# Which of the crystals of three elements has the wanted elastic constant C12

Among 12 crystals of three elements, a crystal with an elastic constant C12 of 238.67 GPa, within 10.00 GPa, is sought. Each elastic constant C12 comes from a MACE-MPA-0 calculation in MACE, done one candidate after another.

Values of the volume per atom from earlier calculations are collected below for all candidates.

```
candidate	structure	volume per atom (Å³)
Co7Pd6Pt	P4/mmm	13.431
ZrCoP	half-Heusler	15.355
HgSiN2	P3m1	12.520
Co2RhRu	P4/mmm	12.594
YInO3	R3c	14.121
AlAuS2	R-3m	19.903
Ta2RuN3	P3	10.998
Ti2BrN	P-6m2	13.872
FeNi2Ir	Heusler	12.463
NbMoN2	P321	11.131
Ti2NbAl3	P-3m1	16.464
Mg2HgO3	P-3m1	11.321
```

Among crystals of three elements, a larger volume per atom has mostly gone with a lower elastic constant C12 in earlier results. The search uses this as a guide.

For the first candidate, NbMoN2, the result is 341.00 GPa.

Too high. Next comes FeNi2Ir, whose volume per atom is larger at 12.463 Å³, and it gives 244.15 GPa.

With the target of 238.67 GPa met within the tolerance, this crystal is the one that was looked for.